# Which of the crystals of space group P31m that contain nitrogen has the desired density?

Calculations with LDA in Quantum ESPRESSO 7.5 are used to identify which of 10 crystals of space group P31m that contain nitrogen reaches a density of 6.594 g/cm³, within 0.100 g/cm³, by taking the candidates one at a time. Each candidate's mean atomic mass, known beforehand, appears in the table that follows.

\begin{tabular}{lr}
\hline
candidate & mean atomic mass (u) \\
\hline
Sc2AlIn3N6 & 45 \\
AlIn5N6 & 57 \\
AlGa2In3N6 & 50 \\
ScIn5N6 & 59 \\
Al5GaN6 & 24 \\
Al6AsP2N3 & 28 \\
Ga6AsP2N3 & 50 \\
AlIn3B2N6 & 40 \\
In5BN6 & 56 \\
TiWN & 82 \\
\hline
\end{tabular}

For crystals of space group P31m that contain nitrogen, earlier results suggest that the mean atomic mass and the density tend to rise together: a higher mean atomic mass mostly comes with a higher density. This guides the choice of candidates. Taking Ga6AsP2N3 first, we obtain 5.356 g/cm³. Being below the target, the result points toward a higher mean atomic mass, so we calculate ScIn5N6 (59 u) and find 6.571 g/cm³. This crystal is therefore the one the search was looking for.